Si3Sn (P3m1): share of Sn replaced by Ge needed for a given band gap

At which share of Sn replaced by Ge does Si3Sn (P3m1) have a band gap of 0.37 eV? Tolerance 0.02 eV. Runs use r2SCAN in the unnamed plane-wave code. Settings are limited to 0, 33.3, 66.7 and 100 %. Other values cannot be run.

At 100 % the value is 0.59 eV. The value from the first run was too high. That run was already at an end of the available settings. So the search moves to the one side left. Next is 66.7 %, with 0.50 eV.

By a straight line through the last two points, the target lies at about 19 %. The run at 33.3 %, the closest setting available, gives 0.37 eV. The result is within the tolerance. The search is finished after three runs.